A wanted band gap among crystals that contain rubidium

For 11 crystals that contain rubidium, a band gap of 3.57 eV is sought, within 0.20 eV. One candidate at a time is calculated, using vdW-DF-C09 in SIESTA. The crystal structures were relaxed beforehand with PBEsol. This is a different method. For each candidate, the mean atomic mass is known in advance. The values are as follows.

| candidate | mean atomic mass (u) |
|---|---|
| Cs3RbBa4I12 (Pm) | 127.82 |
| CsRbBa2I6 (Pmn2_1) | 125.44 |
| Rb2S (Pnma) | 67.67 |
| RbMnSb (P4/nmm) | 87.39 |
| Rb3I2Br (P4/mmm) | 98.35 |
| RbInS2 (I-42d) | 66.10 |
| Rb2ScInF6 (Fm-3m) | 44.47 |
| RbLaS2 (R-3m) | 72.12 |
| RbKCr2O3 (R-3m) | 39.51 |
| RbKMn2O3 (R-3m) | 40.35 |
| RbKCo2O3 (R-3m) | 41.49 |

Earlier results are available for crystals that contain rubidium. They show that those with a higher mean atomic mass mostly have a larger band gap, and the candidates are chosen accordingly. The search begins with Rb2S. It gives 2.06 eV. This is too low. So a crystal with a higher mean atomic mass is taken next: Rb3I2Br, with 98.35 u. It gives 3.50 eV. The crystal sought has therefore been found.